The task is to find the biaxial strain in the (001) plane at which AlGa2SbAs2 (Cm) has a band gap of 1.039 eV, within 0.010 eV. The calculations use r2SCAN in VASP. The available settings are limited to -2, -1, 0, +1 and +2 %.

The search begins at -2 %, which gives 1.070 eV. The first run used a setting at one end of the range. Its value was too high. Only settings on one side remain. The next run uses -1 %. It gives 1.042 eV. This meets the target of 1.039 eV. The search took two runs.